## Selecting one of the crystals of space group R3 by its minimum optical phonon frequency

Among 8 crystals of space group R3, I looked for one with a minimum optical phonon frequency of 128.98 cm⁻¹ within 4.00 cm⁻¹, calculating the minimum optical phonon frequency with LDA in CP2K for one candidate at a time. Table 1 lists the mean nearest-neighbour distance of each candidate, taken from earlier calculations.

```
candidate   mean nearest-neighbour distance (Å)
Si7Ge                                    2.3447
Si3Ge3N8                                 1.7503
ScGaIn2O6                                2.0173
YBiI6                                    2.9879
Al2GaInO6                                1.8986
Al3BiO6                                  1.9105
Zn2SiGeSe6                               2.3873
Ge7C                                     2.1556
```

Within crystals of space group R3, earlier calculations show that the minimum optical phonon frequency mostly moves against the mean nearest-neighbour distance, such that a larger mean nearest-neighbour distance means a lower minimum optical phonon frequency. The search followed this trend.

1. I started the search with YBiI6, whose minimum optical phonon frequency came out as 36.48 cm⁻¹.
2. Since the result is below the target, the next candidate was Si7Ge, with a smaller mean nearest-neighbour distance of 2.3447 Å. This gave 127.57 cm⁻¹.

With this result inside the tolerance, I identified this crystal as the one sought.